At which biaxial strain in the (001) plane does the volume per atom of GeO2 (rutile) come to 9.78 Å³, within 0.03 Å³? We answer this with rev-vdW-DF2 calculations in VASP. Runs are available at -2, -1, 0, +1 and +2 % and at no other setting.

We start at −2 % and obtain 9.50 Å³. The value so far is too low. Since stretching a crystal usually gives it more volume, the search moves to 0 %, which gives 9.76 Å³. That meets the target of 9.78 Å³ within the tolerance, and the search stops after two runs.